### CaNb2O6 (P4_2/mnm): finding the biaxial strain in the (001) plane that gives the wanted mean nearest-neighbour distance

The task: find the biaxial strain in the (001) plane at which CaNb2O6 (P4_2/mnm) has a mean nearest-neighbour distance of 1.974 Å, within 0.002 Å. We use PET-OMAD-S in UPET for each run. Pick from -3.6, -2.4, -1.2 and 0 %. Those are the only settings we can run.

The first run, at 0 %, gives 2.015 Å. The last value was too high. Since stretching a crystal usually moves its atoms apart, the right move is toward -1.2 %. The result there is 2.004 Å. A straight line through the last two points meets the target at roughly -4.5 %. So we try -3.6 % next. The result is 1.974 Å. Good, that is within the tolerance. No more runs are needed.